**Searching among crystals of space group Amm2 for a given transverse speed of sound**

With r2SCAN in VASP, the transverse speed of sound of 10 crystals of space group Amm2 is calculated in turn to find one within 0.08 km/s of 4.53 km/s. Each candidate comes with a known mean atomic mass, listed below.

```
candidate,mean atomic mass (u)
TiPN3,24
AlGa3SbP3,56
Si7C,26
AlIn3Sb2P2,85
Si5Ge2Sn,51
Cd4Te3Se,114
Ga4As3P,67
Al4As3P,45
AlB3As4,45
In4As3P,89
```

Among crystals of space group Amm2, a higher mean atomic mass mostly goes with lower values of transverse speed of sound, according to earlier results. The search uses this.

The search starts with In4As3P: 2.38 km/s. Too low. Moving to a lower mean atomic mass, the next candidate is Al4As3P (45 u), which yields 3.72 km/s. The value is too low, so TiPN3 is tried next for its lower mean atomic mass of 24 u. It gives 4.48 km/s. That meets the target of 4.53 km/s, and the search stops after three runs.